### Effect of biaxial strain in the (001) plane on the density of Cu2ZnSnS4 (I-4)

The question is which biaxial strain in the (001) plane brings the density of Cu2ZnSnS4 (I-4) to 4.532 g/cm³, within 0.005 g/cm³. It is answered with vdW-DF3-opt1 in Quantum ESPRESSO. Values are available at 0, +1.2, +2.4 and +3.6 %. Other settings have no entries.

First run: at 0 %, 4.639 g/cm³. The value so far is too high. Since stretching a crystal usually lowers its density, the next run uses +1.2 %. It gives 4.601 g/cm³.

A linear estimate from the last two runs gives about +3.4 %. We run at the nearest setting, +3.6 %, and get 4.535 g/cm³. The target is met within the tolerance. The search ends after three runs.